The aim is to find, among 12 crystals of space group R3m, a crystal whose elastic constant C12 is 24.75 GPa, to within 4.00 GPa. Candidates are calculated one after the other using PET-MAD-S 1.6 in UPET. The mean nearest-neighbour distance of each candidate comes from earlier calculations and is collected in the following table.

| candidate | mean nearest-neighbour distance (Å) |
|---|---|
| NaAsNCl | 2.37 |
| HfNbSiC | 2.35 |
| Ba2HF3 | 2.68 |
| TaRe3Te4S4 | 2.49 |
| Ga6InSb7 | 2.67 |
| CdPbTeSe | 2.99 |
| Ga2SbAs | 2.51 |
| Y2ClF | 2.57 |
| AlInBi2 | 2.80 |
| Al3Ga2Sb2As3 | 2.51 |
| Cd2Sn2Se3S | 2.86 |
| TiAlN2 | 1.92 |

In earlier results for crystals of space group R3m, the ones with a larger mean nearest-neighbour distance mostly had a lower elastic constant C12. This serves as a guide for the search.

First up is Al3Ga2Sb2As3, with a result of 36.51 GPa. To bring the value down, a crystal with a larger mean nearest-neighbour distance is needed. Y2ClF, with a mean nearest-neighbour distance of 2.57 Å, gives 41.05 GPa. This does not follow the rule of thumb: Y2ClF moves away from the target. Other factors besides the mean nearest-neighbour distance play a part, so more candidates are tried. Since the result is above the target, a crystal with a larger mean nearest-neighbour distance comes next. Ba2HF3, at 2.68 Å, gives 33.90 GPa. The last two results, joined by a straight line, suggest a mean nearest-neighbour distance of about 2.82 Å. Next is therefore AlInBi2, at 2.80 Å, the nearest remaining candidate, giving 26.53 GPa. That matches 24.75 GPa within the tolerance, so this crystal is the one sought, found after four runs.